Calculations with PBE in GPAW, one candidate at a time, are used to find which of 11 crystals that contain hafnium has a band gap of 0.933 eV, within 0.100 eV.

For each candidate, the mean atomic mass is known in advance. It is listed here.

| candidate | structure | mean atomic mass (u) |
|---|---|---|
| HfSi | P6_3/mmc | 103 |
| MgHfO3 | R3c | 50 |
| HfSi2SnO8 | P2_1 | 40 |
| HfSiC2 | P-4m2 | 58 |
| HfTaC2 | P-6m2 | 96 |
| HfSnC2 | P-4m2 | 80 |
| Zr3HfS8 | P-43m | 59 |
| HfCoO3 | R3c | 57 |
| HfMoC2 | P-3m1 | 75 |
| ZrHf2TiO8 | Cm | 52 |
| HfTa4NbC6 | Cmmm | 89 |

Among crystals that contain hafnium, a higher mean atomic mass mostly goes with a smaller band gap, according to earlier results. This helps us choose the next candidate.

The first candidate is HfSi, and its band gap comes out as 0.000 eV. We are below the target, so we move to HfTa4NbC6, with a lower mean atomic mass of 89 u. Its result is 0.000 eV. Since the value is too low, we look for a lower mean atomic mass. HfSnC2, at 80 u, gives 0.592 eV. Drawing a straight line through the last two points, we expect the target near a mean atomic mass of 75 u. The closest remaining candidate is HfMoC2, at 75 u, which yields 0.000 eV. For HfMoC2 the result moved the wrong way. The mean atomic mass is a useful guide but not a complete one, so we continue. We are below the target, so we move to Zr3HfS8, with a lower mean atomic mass of 59 u. Its result is 0.959 eV. This is within the tolerance: Zr3HfS8 gives 0.959 eV, and we stop after five runs.